Density of InSb (zinc blende) and the share of In replaced by Ga required for a given value

Which share of In replaced by Ga gives InSb (zinc blende) a density of 5.813 g/cm³, to a tolerance of 0.005 g/cm³? Runs with LDA in VASP settle the question. The available runs are limited to the settings 0, 25, 50, 75 and 100 %.

The first calculation, at 0 %, yields 5.824 g/cm³. At the extreme setting used first, the value was too high. This leaves only the settings on one side to be tried. The run at 25 % gives 5.810 g/cm³. That result lies within the tolerance, and the search is complete.